Sought is the biaxial strain in the (001) plane that brings the volume per atom of Mn3NiN (P-4m2) to 10.256 Å³, to within 0.040 Å³, as calculated with PBEsol in VASP. Only the following settings are available: -2.4, -1.2, 0, +1.2 and +2.4 %.

At 0 %, the first run gives 10.464 Å³. So far the result is too high, and stretching a crystal usually gives it more volume. This points to -1.2 % as the next setting. It gives 10.281 Å³. The search therefore ends here, after two runs, with a result close enough to 10.256 Å³.